Adjusting strain along [001] under uniaxial stress to reach a specified uniaxial stress in CdS (zinc blende)

The aim is to find the strain along [001] under uniaxial stress at which CdS (zinc blende) has a uniaxial stress of −0.29 GPa, within 0.03 GPa. Each run is a PBEsol calculation in SIESTA 5.4.2. No settings other than -1, -0.5, +0.5 and +1 % can be run.

Starting at −0.5 % gives −0.14 GPa. Because more stretching needs more tensile stress, a value that is too high calls for a move toward −1 %. That run gives −0.27 GPa. That meets the target of −0.29 GPa. Search complete.